For Ba3WO6 (R-3), the biaxial strain in the (0001) plane was sought at which the band gap equals 3.45 eV to within 0.01 eV, using VASP 6.6.1 with r2SCAN. Runs can be carried out at -0.8, 0, +0.8 and +1.6 % and at no other settings.

Starting at 0 % gave 3.42 eV. A value below the target was obtained, and one run alone gives no direction, so +0.8 % was tried next, with the result 3.39 eV.

A linear estimate from the last two results places the target near −0.80 %. The closest available setting is −0.8 %, which gave 3.44 eV. With this result inside the tolerance, the search was concluded after three runs.